We looked for the pressure at which the lattice parameter c of Y2GaInO6 (P-6m2) comes to 11.57 Å, allowing a tolerance of 0.02 Å. Each run used PBEsol in Quantum ESPRESSO. Bear in mind that we can only look at 0, 4, 8, 12 and 16 GPa, since those are the settings for which runs can be done here.

The search begins at 0 GPa, which gives 11.81 Å. The value so far is too high. Since pressure usually shortens the lattice parameters, the next setting to try is 4 GPa, which gives 11.70 Å.

A straight line through the last two runs reaches the target at about 8.7 GPa. The nearest available setting is 8 GPa, which gives 11.61 Å. That moved toward the target without reaching it. Going further, to 12 GPa, gives 11.52 Å. Here the available settings are simply too coarse. The target of 11.57 Å falls between neighbouring settings 8 GPa and 12 GPa, and neither result is within the tolerance. Interpolating in a straight line gives about 9.8 GPa. The closest actual result is 11.61 Å, for 8 GPa.